Which of 9 crystals of space group P6/mmm that contain silver has a formation energy of −0.218 eV/atom, within 0.020 eV/atom? The search answers this by calculating one candidate at a time with r2SCAN in VASP 6.6.1.

The table shows the volume per atom for each candidate. These values were obtained in earlier calculations.

| candidate | volume per atom (Å³) |
|---|---|
| Ag2Bi | 22.3 |
| NaAlAg3 | 19.3 |
| Ag2Hg | 19.1 |
| Ag2Pb | 21.8 |
| Ag2P | 17.5 |
| BaAg5 | 22.7 |
| ThLaAg4 | 23.7 |
| LaAg2 | 24.7 |
| ThAg2 | 22.9 |

The choice of candidates is guided by earlier results. For crystals of space group P6/mmm that contain silver, those with a larger volume per atom mostly have a lower formation energy.

NaAlAg3 is calculated first. It gives −0.035 eV/atom. The value is above the target. The next candidate should have a larger volume per atom. Ag2Pb has 21.8 Å³, and it gives 0.138 eV/atom. The result for Ag2Pb departs from the expected trend. The volume per atom does not account for everything. Further candidates follow. To bring the result down, we choose LaAg2, whose volume per atom of 24.7 Å³ is larger. Its result is −0.303 eV/atom. A linear estimate gives about 24.1 Å³ for the volume per atom. Among the remaining crystals, ThLaAg4 at 23.7 Å³ is nearest. It gives −0.216 eV/atom. The result matches the target of −0.218 eV/atom within the tolerance. The search ends with this crystal.